We searched 9 crystals of space group P4mm for one with a formation energy of -0.62 eV/atom, within 0.07 eV/atom. Each candidate was calculated in turn with LDA in VASP 6.6.1. Earlier calculations give the mean nearest-neighbour distance of every candidate. These values are listed below.

```
candidate,mean nearest-neighbour distance (Å)
Hf2Ge2SeS,2.648
TiNb2CoCu6,2.457
WTeO6,1.865
Ag2Au3Pt,2.811
Cr2Ag6BrClO8,1.996
NaNbBi2O6,2.143
TiNbPtRu,2.626
Ti2NbAl10W3,2.702
AgBiO2,2.256
```

Earlier results for crystals of space group P4mm show that those with a larger mean nearest-neighbour distance mostly have a higher formation energy. We used this to guide the choice.

The first calculation, for Ag2Au3Pt, gives 0.00 eV/atom. The value is too high. The next candidate, TiNbPtRu, has a smaller mean nearest-neighbour distance of 2.626 Å and gives -0.59 eV/atom. It is therefore the crystal we were looking for. The search took two runs.